Task for GaInAsP (Cm): tune the strain along [010] under uniaxial stress until the volume per atom hits 23.99 Å³, within 0.01 Å³. All runs use PBEsol in VASP. The setup allows runs at -0.75, 0, +0.75 and +1.5 % and at no other settings.

We begin with 0 %, which yields 23.90 Å³. So far the value is too low, and stretching a crystal usually gives it more volume. This points to +0.75 % as the next setting. It gives 23.99 Å³. That is within the tolerance. The search takes two runs in total.